Searching crystals that contain niobium for one with the wanted Fermi velocity

To find a crystal with a Fermi velocity of 3.65 ×10⁵ m/s (within 0.20 ×10⁵ m/s) among 10 crystals that contain niobium, I ran AM05 calculations in Elk 10.4.9, one candidate after another. For the geometries, I used structures that had been relaxed with r2SCAN beforehand.

The mean atomic mass of each candidate, which was already available, is shown in the table that follows.

<table>
<tr><th>candidate</th><th>structure</th><th>mean atomic mass (u)</th></tr>
<tr><td>NbPtMo2</td><td>P4/mmm</td><td>120.0</td></tr>
<tr><td>NbMo</td><td>CsCl type</td><td>94.4</td></tr>
<tr><td>NbS</td><td>NiAs type</td><td>62.5</td></tr>
<tr><td>Nb2CN</td><td>P4/mmm</td><td>53.0</td></tr>
<tr><td>NbCu2Pt</td><td>P4/mmm</td><td>103.8</td></tr>
<tr><td>NbB2</td><td>P6/mmm</td><td>38.2</td></tr>
<tr><td>NbPtRu2</td><td>P4/mmm</td><td>122.5</td></tr>
<tr><td>NbPtRh2</td><td>P4/mmm</td><td>123.5</td></tr>
<tr><td>NbAl</td><td>Cmmm</td><td>59.9</td></tr>
<tr><td>NbMo</td><td>Cmmm</td><td>94.4</td></tr>
</table>

For crystals that contain niobium, previous results suggest that where the mean atomic mass is higher, the Fermi velocity is mostly lower. I let that guide the search.

NbPtRu2 was calculated first and gave a Fermi velocity of 4.46 ×10⁵ m/s. Being above the target, this pointed towards a higher mean atomic mass, so I took NbPtRh2 next, with a mean atomic mass of 123.5 u, and got 3.71 ×10⁵ m/s. This crystal fits the target, so no further candidates needed checking.